Calculations with MACE at the MACE-MPA-0 level are used to find the biaxial strain in the (0001) plane at which La4Y2O9 (R3) has a strain normal to the plane of 0.512 % ± 0.100 %. Runs exist for -1, -0.5, +0.5 and +1 % only. Other settings are not covered.

At +1 %, the first calculation yields -1.176 %.
-0.5 % is chosen next. The value so far is too low, and a crystal that is stretched in a plane usually gets thinner across it. The run with -0.5 % gives 0.571 %.
The result matches 0.512 % within the tolerance. The search ends after two runs.
Interpolating between the calculated points gives about -0.449 % for exactly 0.512 %.